Screening crystals with the rock-salt structure for a target longitudinal speed of sound

Using rev-vdW-DF2 in VASP 6.6.1, we calculate the longitudinal speed of sound of 9 crystals with the rock-salt structure one by one until we find a longitudinal speed of sound of 3.58 km/s within 0.20 km/s.

The table lists the mean atomic mass of the candidates, which is known in advance.

```
candidate  mean atomic mass (u)
HfN                          96
MgO                          20
CO                           14
SnSe                         99
PbS                         120
SnS                          75
CuTe                         96
GeS                          52
ZnO                          41
```

Earlier results for crystals with the rock-salt structure show that those with a higher mean atomic mass mostly have a lower longitudinal speed of sound. We use this to decide which candidate to try next.

Our first candidate, MgO, gives 9.63 km/s. The value exceeds the target. Next is PbS, with a higher mean atomic mass, namely 120 u. The calculation gives 3.63 km/s. That makes it the crystal we set out to find.